The task is to find which of 10 crystals of space group P4mm comes to an effective electron mass of 0.311 mₑ, allowing 0.010 mₑ. The candidates are calculated with r2SCAN in GPAW, one at a time. From previous calculations, the band gap is known for all of the candidates. These values are collected in the table.

```
candidate   band gap (eV)
Rb2Cu2TeSe           0.82
ZrSnPb2O6            2.79
K2Cu2TeSe            0.94
BaHfSnPbO6           3.20
NaPb2BiO6            0.64
Na2Cu2TeSe           0.72
BaCd2AsP             0.64
BaSrTi2O6            2.24
ZrTiGe2O6            1.72
WTeO6                1.26
```

For crystals of space group P4mm, previous calculations suggest that a larger band gap usually goes together with a larger effective electron mass. The search made use of this trend.

For the first candidate, K2Cu2TeSe, the calculated effective electron mass is 0.170 mₑ. This is too low, so the next candidate has a larger band gap: BaSrTi2O6, with 2.24 eV. It gives 0.634 mₑ. A straight line through the two latest results points to a band gap near 1.34 eV. The remaining candidate closest to this is WTeO6 (1.26 eV). The calculation yields 0.306 mₑ. This matches the target of 0.311 mₑ within the tolerance, so the search among the crystals ends here.